We look for the share of Nb replaced by Mo at which the lattice parameter b of Ta2Nb2C3 (R3m) reaches 3.091 Å within 0.001 Å, and answer this with PBEsol calculations in the unnamed code. Only the settings 0, 25, 50, 75 and 100 % are open to calculation.

The first run, at 50 %, gives 3.097 Å.

Since the result is too high and one run does not fix the direction, a second run follows at 0 %. It gives 3.110 Å.

A straight line through the two latest results crosses the target near 73 %. We therefore calculate at 75 %, the nearest setting, and get 3.091 Å.

The result meets the target within the tolerance, and the search stops after three runs.